This search asks which biaxial strain in the (0001) plane gives Mo2TeSeS2 (P3m1) a density of 6.41 g/cm³, to within 0.02 g/cm³. Each step is an LDA calculation in CP2K. Only the settings -2.4, -1.2, 0, +1.2 and +2.4 % are available for calculation.

A first calculation at 0 % yields 6.62 g/cm³. The value so far is too high. Since stretching a crystal usually lowers its density, the next run moves to +1.2 %, which gives 6.51 g/cm³.

Drawing a straight line through the two latest points puts the target near +2.3 %. At +2.4 %, the nearest setting we can use, the value is 6.40 g/cm³. This one is within the tolerance, and the search finishes.